For LaTa3O9 (C2/m), I need the strain along [010] under uniaxial stress that brings the band gap to 2.248 eV, within 0.006 eV. The runs use PBEsol in VASP. The available settings are -1, 0, +1 and +2 %, and nothing in between.

I begin with -1 % and get 2.311 eV.

Since the first run sat at an extreme setting and gave too high a value, only one direction is left to search. The next run used 0 %. It gave 2.286 eV.

Closer, not there yet. I continue to +1 % and get 2.259 eV.

Right way, too small a step. I try +2 %, which gives 2.229 eV.

The search ends without a match. +1 % and +2 % are neighbouring settings whose results bracket 2.248 eV, yet both miss the tolerance. I keep +1 % as the closest, at 2.259 eV. Interpolating linearly, 2.248 eV would be reached at about +1.4 %.